For Ni (fcc), the biaxial strain in the (001) plane giving a volume per atom of 10.96 Å³ within 0.01 Å³ is sought through PBE calculations in VASP 6.6.1. The accessible settings are limited to -1.5, -0.75, 0, +0.75 and +1.5 %.

At 0 %, the initial calculation yields 10.89 Å³. Physical reasoning sets the next step: stretching a crystal usually gives it more volume. As the value is too low, the search continues at +1.5 % and obtains 11.02 Å³. Next comes +0.75 %, the setting closest to the linear estimate of about +0.81 %. It gives 10.96 Å³. The result agrees with the target of 10.96 Å³ within the tolerance, and the search is complete.